## Tuning the density of NbAlO4 (P2_12_12) through the biaxial strain in the (100) plane

Using VASP 6.6.1 and PBEsol, we look for the biaxial strain in the (100) plane at which the calculated density of NbAlO4 (P2_12_12) equals 4.985 g/cm³, allowing a deviation of 0.005 g/cm³. You are limited to the settings -1, -0.5, 0, +0.5 and +1 %, and no runs can be made at values in between.

The first calculation, at 0 %, yields 5.019 g/cm³.

Since the value is too high and stretching a crystal usually lowers its density, there is no need to test settings on the other side. The next run, at +0.5 %, produces 4.995 g/cm³.

Since the last step helped but fell short, we take a further step to +1 %. The result is 4.971 g/cm³.

No available setting meets the target of 4.985 g/cm³. It lies between the results for the neighbouring settings +0.5 % and +1 %, yet both miss it by more than the tolerance allows. Of these, +0.5 % comes closest with 4.995 g/cm³, while linear interpolation between them places the target at roughly +0.71 %.